Calculations with PBE, run in CP2K, were set up to find the pressure at which the lattice parameter a of KLaZr2O6 (I-42m) reached 5.745 Å, give or take 0.003 Å. Only a fixed set of settings was available for the simulations: 0, 1.5, 3 and 4.5 GPa.

Starting at 0 GPa, the calculation returned 5.785 Å. With the current value too high, the search drew on a basic fact: pressure usually shortens the lattice parameters. Following it, the next run was made at 1.5 GPa and gave 5.764 Å.

According to a linear estimate from the last two points, the target lay at about 2.9 GPa. The run at 3 GPa, the nearest setting, gave 5.744 Å. With that, the target of 5.745 Å was met, and the search stopped.